The task is to identify which of 11 crystals that contain zinc has a band gap of 2.439 eV, within 0.100 eV. The band gap is calculated with PBEsol in SIESTA 5.4.2, one candidate at a time.

For each candidate, the formation energy is available from earlier calculations. The values are as follows.

\begin{tabular}{lr}
\hline
candidate & formation energy (eV/atom) \\
\hline
ZnBeO2 (Pmn2\_1) & -2.174 \\
ZnS (P3m1) & -0.907 \\
Zn4HgSeS4 (R3m) & -0.640 \\
Mg3ZnTe4 (Pm-3m) & -0.654 \\
MgZn6CdO8 (Imm2) & -1.598 \\
Zn4Cd4Te5S3 (P3m1) & -0.381 \\
Zn3CdTeS3 (P3m1) & -0.585 \\
ZnSnBiP (I2\_12\_12\_1) & 0.060 \\
MgZn2HgO4 (Ima2) & -1.591 \\
ZnSnS2 (P-4m2) & -0.369 \\
ZnNi3O4 (Pm-3m) & -0.832 \\
\hline
\end{tabular}

In earlier results for crystals that contain zinc, the crystals with a higher formation energy mostly have a smaller band gap. The search makes use of this.

The first calculation, for MgZn2HgO4, gives 0.242 eV. Since the result is too low, the search moves to a lower formation energy. The candidate ZnBeO2, whose formation energy is -2.174 eV/atom, gives 2.415 eV. It is thus the crystal that was sought, and the search ends here.